Among 9 crystals of space group I-4, which reaches an effective hole mass of 0.767 mₑ to within 0.070 mₑ? Calculations with VASP at the PBEsol level, one crystal at a time, decide it. Below are the minimum direct gaps of the candidates, as found in earlier calculations.

| candidate | minimum direct gap (eV) |
|---|---|
| MgZnSi2Sb4 | 0.5 |
| MgZrHfPbO6 | 3.1 |
| Si5PbN8 | 2.4 |
| LiAgB2Te4 | 1.3 |
| AlGaIn2N4 | 1.0 |
| ZrHfTiGeO8 | 3.5 |
| HfTiS4 | 2.0 |
| BaSrW2O8 | 4.4 |
| ZnAlGaSe4 | 1.9 |

Earlier results for crystals of space group I-4 show that those with a larger minimum direct gap mostly have a larger effective hole mass, which guides the choice. Starting with HfTiS4, the effective hole mass comes out as 1.946 mₑ. Too high. Next is MgZnSi2Sb4, with the smaller minimum direct gap of 0.5 eV, giving 0.101 mₑ. A straight line through the last two results puts the target at a minimum direct gap of about 1.0 eV. Closest among those left is AlGaIn2N4 (1.0 eV), which gives 0.325 mₑ. From a straight line through the last two points, the minimum direct gap should be near 2.0 eV. We choose ZnAlGaSe4, with 1.9 eV, and obtain 0.332 mₑ. No untried candidate has a minimum direct gap between 1.9 eV and 2.0 eV, the range indicated by the results and the search rule. The search therefore ends after four runs without a match, with ZnAlGaSe4 closest at 0.332 mₑ.